## Finding the biaxial strain in the (0001) plane that gives BeF2 (P3_121) a chosen band gap

For BeF2 (P3_121), the question is which biaxial strain in the (0001) plane gives a band gap of 8.205 eV within 0.007 eV. It is answered with LDA calculations, run in Quantum ESPRESSO. Structural relaxation had been done earlier, with PBEsol. For this question the available settings are -0.75, 0, +0.75 and +1.5 %. No other values can be computed.

The result of the first run, at 0 %, is 8.157 eV. The value is below the target, and a single run does not show which way to go. A second run at +1.5 % gives 8.065 eV. A linear estimate from the last two results places the target near -0.78 %, so the next run is at -0.75 %, the closest setting. It gives 8.209 eV. The result lies within the tolerance, and the search stops here.

The table below lists every run described above, in the order in which it was made.

| strain (%) | band gap (eV) |
|---|---|
| 0 | 8.157 |
| 1.5 | 8.065 |
| -0.75 | 8.209 |